# Finding a crystal with the wanted electron affinity among films with (11-20) faces

Among 10 films with (11-20) faces, we want one whose electron affinity comes to 3.225 eV, within 0.060 eV. Calculations run one candidate at a time with PBEsol+D3 in GPAW. We took structures that had already been relaxed with PBEsol.

Below is the band gap of each candidate, as found in earlier calculations.

```
candidate          crystal structure    film  band gap (eV)
MgZnNF(11-20)                  P-6m2   3.5 Å            2.4
Ga3SbAsP(11-20)                 P3m1   4.1 Å            1.5
Al2InAsP2(11-20)                P3m1  10.0 Å            0.9
Bi2TeSe(11-20)                  R-3m   4.7 Å            0.2
BeO(11-20)                  wurtzite   8.1 Å            6.7
SnGeSiC(11-20)                  P3m1   7.4 Å            0.3
Cd2HgTe2Se(11-20)               P3m1   9.0 Å            1.1
Ga2InP3(11-20)                  P3m1   7.9 Å            1.2
AlGaAsN(11-20)                  P3m1   3.6 Å            2.3
Zn2Cd2TeS3(11-20)               P3m1  10.1 Å            1.2
```

For films with (11-20) faces, earlier calculations suggest that the band gap and the electron affinity tend to move in opposite directions: a larger band gap mostly means a smaller electron affinity. That guides which candidate to try.

1. First up is MgZnNF(11-20), with an electron affinity of 2.796 eV.
2. That is too low, so a crystal with a smaller band gap is next: Ga3SbAsP(11-20), whose band gap is 1.5 eV. It gives 3.581 eV.
3. A linear estimate based on the last two results gives a band gap of roughly 1.9 eV. Among those left, AlGaAsN(11-20) is closest at 2.3 eV. Its result is 3.261 eV.

So this is the one, and no further candidates need checking.